## A target effective electron mass among crystals that contain oxygen

The task is to find, among 15 crystals that contain oxygen, a crystal whose effective electron mass is 1.008 mₑ to within 0.100 mₑ. Candidates are computed one by one with LDA+U in SIESTA. Structural relaxation was carried out earlier with r2SCAN and not repeated for these calculations. The minimum direct gap of each candidate is known from earlier calculations and is listed below.

\begin{tabular}{lr}
\hline
candidate & minimum direct gap (eV) \\
\hline
HfSnO4 (Pnc2) & 2.843 \\
TiGe3O8 (C2/m) & 2.130 \\
TiSiO4 (F-43m) & 4.484 \\
ZrTiPb2O6 (Amm2) & 2.817 \\
TiO2 (P6\_3/mmc) & 3.614 \\
TiSi2GeO8 (P-1) & 1.925 \\
SiO2 (P6\_3/mmc) & 6.024 \\
HfPbO3 (cubic perovskite) & 2.384 \\
TiO2 (I4\_1/amd) & 2.706 \\
HfSi2GeO8 (P-1) & 2.561 \\
ZrHfO4 (Pc) & 3.999 \\
BaZrO3 (I4/m) & 3.534 \\
Ba2TiPbO6 (P4/mmm) & 1.070 \\
Sr3HfTiO7 (I4mm) & 2.440 \\
NbVMoO8 (Cm) & 1.522 \\
\hline
\end{tabular}

For crystals that contain oxygen, previous results suggest that the effective electron mass is mostly larger where the minimum direct gap is larger. The choice is guided by this. The first candidate is TiGe3O8, with an effective electron mass of 1.169 mₑ. The result lies above the target. We therefore move to TiSi2GeO8, with a smaller minimum direct gap of 1.925 eV, and obtain 1.621 mₑ. The result for TiSi2GeO8 runs against the guide and away from the target, which shows that the minimum direct gap alone does not settle the matter. The search continues. To bring the value down, we pick NbVMoO8, whose minimum direct gap of 1.522 eV is smaller. This yields 1.039 mₑ. The search is therefore over: this crystal meets the requirement.